Matching a desired effective hole mass within crystals of space group R3

We search 8 crystals of space group R3 for an effective hole mass of 2.08 mₑ within 0.03 mₑ. The effective hole mass of each candidate is calculated separately with revTPSS in VASP. The structures were not relaxed with the method used here but with r2SCAN.

Previous calculations give the minimum direct gap of all candidates. They are shown in the following table.

```
candidate   minimum direct gap (eV)
BaCaScNbO6                     3.38
Sc2AlBiO6                      2.60
LiTiSnBiO6                     2.40
Li2TaBiO6                      2.02
AlFe2BiO6                      0.86
Zr3Si3N8                       2.49
ZnSn2PbO6                      1.98
MgZnSn2O6                      2.07
```

For crystals of space group R3, earlier results link the minimum direct gap to the effective hole mass. Those with a larger minimum direct gap mostly have a larger effective hole mass. The search makes use of this trend.

For Sc2AlBiO6, the first candidate, the effective hole mass is 2.44 mₑ. Too high a result calls for a smaller minimum direct gap. The candidate Li2TaBiO6, at 2.02 eV, gives 2.07 mₑ. The target is met by Li2TaBiO6, at 2.07 mₑ. In total, two runs were made.